### Looking through crystals that contain molybdenum for a given formation energy

Goal: a formation energy of -1.186 eV/atom, within 0.020 eV/atom, among 8 crystals that contain molybdenum. The formation energy comes from rev-vdW-DF2 calculations in CP2K, one candidate at a time.

Here is the mean atomic mass of each candidate, known beforehand.

```
candidate,structure,mean atomic mass (u)
Ta2NbWMo2C3N3,Cm,76
TaMoN2,P-6m2,76
TaMoS4,P-6m2,68
WMo3Te4Se3S,Pm,104
W3MoTe2Se2S4,Pm,99
ZrMoTe3S,P3m1,100
WMoSe4,Pmma,99
WMo3Te8,Pmm2,124
```

Among crystals that contain molybdenum, the mean atomic mass and the formation energy have mostly risen together in earlier results: where the mean atomic mass is higher, the formation energy is usually higher. The search uses this as a guide. I start with WMo3Te8, which gives -0.136 eV/atom. That is too high, so the next candidate should have a lower mean atomic mass: TaMoS4, with 68 u. It gives -1.186 eV/atom. That matches the target of -1.186 eV/atom, and the search stops after two runs.